### Finding the wanted band gap among crystals of two elements

Goal: among 12 crystals of two elements, one with a band gap of 2.77 eV, within 0.20 eV. The band gap is calculated per candidate with PBEsol in CP2K. The crystal structures were relaxed with r2SCAN+D3(BJ) before these calculations.

The mean atomic mass of every candidate is already known and is listed below.

\begin{tabular}{lr}
\hline
candidate & mean atomic mass (u) \\
\hline
CO2 (Pnma) & 14.67 \\
HfTe5 (Cmcm) & 136.08 \\
Se2C (Pbcn) & 56.65 \\
Se2C (rutile) & 56.65 \\
Te2C (Pnma) & 89.07 \\
CS2 (Pbcn) & 25.38 \\
Te2C (R-3c) & 89.07 \\
CS2 (rutile) & 25.38 \\
Te2C (rutile) & 89.07 \\
Se2C (Pnma) & 56.65 \\
CO2 (Pbcn) & 14.67 \\
Se2C (R-3c) & 56.65 \\
\hline
\end{tabular}

For crystals of two elements, earlier results link a higher mean atomic mass to a smaller band gap in most cases. The choice of candidates follows this rule.

1. First we calculate Se2C (Pnma): the band gap is 1.95 eV.
2. We need a higher value and therefore a lower mean atomic mass. The next candidate, CS2 (Pbcn) (25.38 u), yields 2.74 eV.

This crystal is the one that was looked for, and the search ends.